Searching crystals that contain tungsten for a target Fermi velocity

This section looks for a crystal among 11 crystals that contain tungsten whose Fermi velocity is 4.62 ×10⁵ m/s, within 0.10 ×10⁵ m/s. Candidates are calculated one after another with WC in FLEUR. For the crystal structures, a prior relaxation with PBEsol was used.

Already available for all candidates is the mean atomic mass, given in this table.

| candidate | mean atomic mass (u) |
|---|---|
| WMoN2 (P3m1) | 76.95 |
| AlW3 (Fm-3m) | 144.63 |
| W2C (CdI2 type) | 126.56 |
| VWN (R3m) | 82.93 |
| RuW (Pmma) | 142.45 |
| CuW (R-3m) | 123.69 |
| W3Mo (P2/m) | 161.87 |
| NbAlW (P-6m2) | 101.24 |
| NbWMo2 (Heusler) | 117.16 |
| CuW3 (Cu3Au type) | 153.77 |
| CoW (Pmma) | 121.39 |

Within crystals that contain tungsten, earlier results point to a higher Fermi velocity for those with a higher mean atomic mass, in most cases. This serves as a guide in the search. A first calculation for W3Mo yields a Fermi velocity of 7.39 ×10⁵ m/s. Since the value is above the target, a candidate with a lower mean atomic mass is chosen: NbAlW, at 101.24 u. Its result is 4.59 ×10⁵ m/s. That makes it the crystal sought, and the search stops after two runs.